I looked for the strain along [110] under uniaxial stress at which the transverse strain of ZrHf2TiO8 (I-42m) comes to 0.59 %, within 0.10 %, using r2SCAN in VASP 6.6.1. The available settings for runs are -2, -1, +1 and +2 %, and no others.

I started at +2 %, which gives -1.00 %. The value so far is too low. Since a crystal that is stretched in one direction usually shrinks across it, the next run was -1 %, which gave 0.55 %. The result is within the tolerance. The search is finished after two runs.